The biaxial strain in the (0001) plane is sought at which the strain normal to the plane of GeSb2Te2Se2 (R-3m) reaches 3.68 %, within 0.40 %. This is answered by calculations with PET-OMat-S in UPET. Runs are possible only at -3, -1.5, +1.5 and +3 %.

The search is started at +3 %. The result is −3.56 %. The present value is too low. The side to search is set by a known relation: a crystal that is stretched in a plane usually gets thinner across it. Accordingly −1.5 % is used. It yields 1.31 %. A straight line through the last two runs reaches the target at about −3.7 %. The nearest available setting is −3 %. It gives 3.63 %. This is within the tolerance, and the search ends.